The aim is to set the biaxial strain in the (0001) plane so that TiAsCl (P3m1) reaches a strain normal to the plane of 0.419 %, to within 0.040 %. Calculations with PBE+D3(BJ) in VASP 6.6.1 are used for this. Runs are only possible at -1, -0.5, +0.5 and +1 %.

We start at −0.5 %. The result is 0.226 %. The result so far is too low. Physics gives a guide here: a crystal that is stretched in a plane usually gets thinner across it. Following it, we choose −1 % and obtain 0.443 %. The result falls within the tolerance. No further runs are needed.